Which of 14 crystals of three elements has a minimum direct gap of 0.560 eV, within 0.080 eV? The minimum direct gap is calculated for one candidate at a time, with WC in GPAW. The following table lists the candidates together with their volume per atom, taken from earlier calculations.

| candidate | structure | volume per atom (Å³) |
|---|---|---|
| GaAlN2 | P-4m2 | 11.17 |
| Ga2HgS4 | I-4 | 22.48 |
| Sr3SO2 | P-3m1 | 19.82 |
| LaLuO3 | P-6m2 | 19.70 |
| KTaO3 | cubic perovskite | 12.72 |
| KNbO3 | P4mm | 12.79 |
| Li3BrO | Pm-3m | 12.56 |
| CdSnS2 | R-3m | 21.74 |
| Li4NCl | R-3m | 12.68 |
| ZnCdSe2 | P-4m2 | 25.06 |
| LuTaO4 | P-4m2 | 11.06 |
| Al2GaSb3 | P3m1 | 28.94 |
| CaCo2O4 | spinel | 10.63 |
| PbZrO3 | cubic perovskite | 14.12 |

Earlier results for crystals of three elements show that those with a larger volume per atom mostly have a smaller minimum direct gap. This was used to guide the choice of candidates.

Sr3SO2 is calculated first. A minimum direct gap of 2.631 eV is obtained. A crystal with a larger volume per atom is required, as the last value is too high. Al2GaSb3, whose volume per atom is 28.94 Å³, yields 0.518 eV. The target 0.560 eV is thereby met, so this crystal was taken as the one looked for.